Tuning the minimum direct gap of WMoO6 (Pm) by biaxial strain in the (001) plane

Calculations with PBE0@PBE, run in GPAW 26.7.0, were set up to find the biaxial strain in the (001) plane at which the minimum direct gap of WMoO6 (Pm) reached 4.89 eV, give or take 0.04 eV. The structures used here had first been relaxed with rev-vdW-DF2. Only a fixed set of settings was available for the simulations: -2, -1, 0, +1 and +2 %.

A first calculation at 0 % yielded 4.57 eV. That was too low, and a single run could not show which way to go, so a second run followed at +1 %. It gave 4.74 eV.

Fitting a straight line to the last two runs gave an estimate of about +1.9 %. The closest available setting was +2 %, and it yielded 4.88 eV. This result fell within the tolerance, so no further runs were needed. In all, the search took three runs.